I used PBE+D3(BJ) in VASP 6.6.1 to find which of 9 crystals that contain thallium reaches a maximum zone-centre phonon frequency without LO shift of 283.10 cm⁻¹. The tolerance was 7.00 cm⁻¹, and each run covered one candidate.

This table lists the known mean atomic mass of every candidate.

```
candidate         mean atomic mass (u)
GaTlTeSe (R3m)                  120.17
TlSbO2 (P4mm)                    89.53
GaTlS2 (P3m1)                    84.56
GaTlSeS (P3m1)                   96.28
GaTlTeSe (P-6m2)                120.17
GaTlSe2 (P-6m2)                 108.01
AlTlAsP (P3m1)                   84.31
LiTlSO (P4/nmm)                  64.84
LuTlPI (R3m)                    134.31
```

For crystals that contain thallium, earlier results link the two properties in opposite directions. Those with a higher mean atomic mass mostly have a lower maximum zone-centre phonon frequency without LO shift. I picked candidates on that basis.

The search began with GaTlTeSe (R3m). That gives 229.30 cm⁻¹. The result is below the target. I moved to a crystal with a lower mean atomic mass, GaTlSe2 with 108.01 u. It comes out at 282.28 cm⁻¹. This is the one. The search among the crystals stops here.